Matching a wanted mean nearest-neighbour distance in AlAgS2 (I-42d) by changing the biaxial strain in the (100) plane

The question is at which biaxial strain in the (100) plane the mean nearest-neighbour distance of AlAgS2 (I-42d) reaches 2.333 Å, within 0.001 Å. I answer it with AM05 calculations in VASP 6.6.1. I can run the calculations at -2, -1, 0, +1 and +2 % and at no other settings.

The first run, at −1 %, gives 2.324 Å.

The value so far is too low. Since stretching a crystal usually moves its atoms apart, I move to 0 %, which gives 2.329 Å.

The linear estimate from the last two runs puts the target at about +0.8 %. At +1 %, the closest setting I can use, the value is 2.333 Å.

This lies within the tolerance, so I stop the search.